Screening of crystals that contain sulfur for a target minimum direct gap

Target: a minimum direct gap of 4.17 eV, within 0.10 eV, among 12 crystals that contain sulfur. Each candidate is calculated in turn with HSE06@PBE in GPAW. Relaxation of the structures was done earlier, with r2SCAN, a different method.

Listed below is the mean atomic mass of each candidate, known beforehand.

```
candidate,structure,mean atomic mass (u)
MgZn5Se3S3,P3m1,57.02
InTlS2,I4/mcm,95.83
CdPbS2,P-4m2,95.93
Cd2TeS,Cm,96.12
HfPbSO2,P4/mmm,89.95
Ca3SeS2,P-6m2,43.89
Na2SrSiS4,I-42m,36.24
Al2TeS2,I4_1md,49.14
Cd4Te3S,Cm,108.06
Na3SbSeS3,R3m,45.74
Ba2MgSO6,Fm-3m,42.70
BeCd5Se3S3,P3m1,75.35
```

Among crystals that contain sulfur, a higher mean atomic mass has mostly gone with a smaller minimum direct gap in earlier results. The choice is guided by this.

A first calculation, for Ba2MgSO6, gives 3.32 eV.

Below target, so the next candidate has a lower mean atomic mass: Na2SrSiS4 at 36.24 u, giving 4.21 eV.

The target of 4.17 eV is met by this crystal. The search is complete after two runs.